# Target lattice parameter c for SrLa2SnO6 (P2_1/c): search over the pressure

The lattice parameter c of SrLa2SnO6 (P2_1/c) is to be brought to 6.0090 Å, within 0.0030 Å, by choice of the pressure. Runs at several settings are calculated with PBEsol in SIESTA. No settings other than 0, 1.5, 3 and 6 GPa are accessible for the runs.

A first run at 6 GPa gives 5.9700 Å.

Because pressure usually shortens the lattice parameters, a value that is too low indicates on which side the next setting should lie. The setting 1.5 GPa was taken and yielded 6.0080 Å. Since the tolerance is satisfied, the search stops at this point, after two runs.